Which of 11 crystals of space group P4mm has a phonon-limited resistivity at 300 K of 17.2 μΩ cm, within 2.0 μΩ cm? The phonon-limited resistivity at 300 K is calculated for one candidate at a time with r2SCAN in the unnamed code.

Earlier calculations provide the Drude plasma energy for every candidate, as given in the following table.

```
candidate   Drude plasma energy (eV)
TaAl3Rh2                        2.62
Al3NiIrRu                       4.66
ZrTaV2Ge2                       3.43
Al3NiCuIr                       4.55
TiTaAlW                         3.03
TaAl3Ru2                        2.90
Ni2Pd2SiGe                      3.56
TiTaW2                          6.38
AlCu2Ag                         8.22
Al3NiCuRu                       5.33
TiTaAlMo                        3.07
```

Earlier results for crystals of space group P4mm show that those with a higher Drude plasma energy mostly have a lower phonon-limited resistivity at 300 K. This relation guides the choice of the next candidate. For the first candidate, TiTaAlW, the phonon-limited resistivity at 300 K comes out as 49.3 μΩ cm. Since the value exceeds the target, the next candidate has a higher Drude plasma energy. This is TiTaW2 (6.38 eV), which yields 21.1 μΩ cm. The last value being too high, AlCu2Ag follows, with a higher Drude plasma energy of 8.22 eV. It returns 5.4 μΩ cm. The search is concluded without success. On the evidence so far, and following the rule that directed the search, a Drude plasma energy between 6.38 eV and 8.22 eV would be required. No candidate yet untried lies in that interval. The result nearest to it was 21.1 μΩ cm, obtained for TiTaW2.